Calculations with PBE+D3(BJ) in GPAW 26.7.0 were run to find the biaxial strain in the (0001) plane that brings the volume per atom of ZrReMo2S8 (P3m1) to 17.8 Å³, within 0.1 Å³. Only the following settings are available for the runs: -2.4, -1.2, 0, +1.2 and +2.4 %.

A first run at 0 % results in 18.3 Å³. Because stretching a crystal usually gives it more volume, a value that is too high calls for a move toward −2.4 %. The run there gives 17.5 Å³.

A straight line through the last two runs reaches the target at about −1.5 %. The nearest available setting is −1.2 %, which gives 17.9 Å³. Since the result falls within the tolerance of the target, the search ends.

Below, the runs appear in the sequence in which they were carried out.

| strain (%) | volume per atom (Å³) |
|---|---|
| 0 | 18.3 |
| −2.4 | 17.5 |
| −1.2 | 17.9 |